At which biaxial strain in the (0001) plane does the density of CoPtO2 (R-3m) come to 11.34 g/cm³, within 0.04 g/cm³? We answer this with vdW-DF-cx calculations in VASP. Runs are available at -1.2, 0, +1.2 and +2.4 % and at no other setting.

Our first run uses 0 % and returns 11.66 g/cm³. With the value too high, the study turns to the side that the physics favours, because stretching a crystal usually lowers its density. It runs +1.2 % and obtains 11.45 g/cm³. Since the last step goes the right way but stops short, we move on to +2.4 % and get 11.25 g/cm³. The search ends without a suitable setting. The target of 11.34 g/cm³ lies between the results for +1.2 % and +2.4 %, which are neighbours, but neither falls within the tolerance. The closest is +2.4 %, with 11.25 g/cm³, and a straight line between the two results reaches the target at about +1.9 %.